I want to find, among 11 films that contain aluminium, one with an electron affinity of 2.8 eV, within 0.1 eV. I compute the candidates one after another with PBEsol in Quantum ESPRESSO 7.5. The table below lists the band gap of each candidate, taken from earlier calculations.

```
candidate,crystal structure,film,band gap (eV)
Al3Ga2As3P2(010),Cm,4.0 Å,1.8
AlIn2SbAs2(010),Imm2,4.3 Å,1.0
AlCuTe2(110),I-42d,4.2 Å,1.7
Al2GaInP4(11-20),P3m1,3.9 Å,2.0
Al2BN3(10-10),–,"8 Å, B at the surface",3.3
AlAuS3(010),Cc,16.9 Å,0.4
Al3GaIn2As3P3(010),Cm,6.1 Å,0.4
Sc2AlGa3N6(10-10),P31m,4.9 Å,1.5
NbAlO4(001),C2/m,6.2 Å,3.7
AlIn2As3(100),I-4m2,6.3 Å,0.2
Al2SiO5(001),Cmcm,9.1 Å,5.2
```

In earlier results for films that contain aluminium, the ones with a larger band gap have mostly shown a smaller electron affinity. This guides which candidate I try next. I begin with NbAlO4(001) and obtain an electron affinity of 3.1 eV. With the result above the target, I go to a larger band gap and calculate Al2SiO5(001) (5.2 eV). It gives 2.8 eV. The result is close enough to 2.8 eV, so this crystal is my answer.